At which pressure does the mean nearest-neighbour distance of Ga2B2AsN3 (Pmm2) come to 1.6925 Å, within 0.0007 Å? The search answers this with LDA calculations in CP2K 2026.2. Calculations are available only at 0, 2, 4, 6 and 8 GPa.

A first calculation at 0 GPa yields 1.7030 Å. A result that is too high calls for a change of setting. The change is chosen because pressure usually brings the atoms closer together. 2 GPa is taken next. It yields 1.6990 Å. A linear estimate gives about 5.3 GPa. The run is made at 6 GPa, as close as the settings allow. The result is 1.6922 Å. The result matches the target of 1.6925 Å within the tolerance. No further run is needed.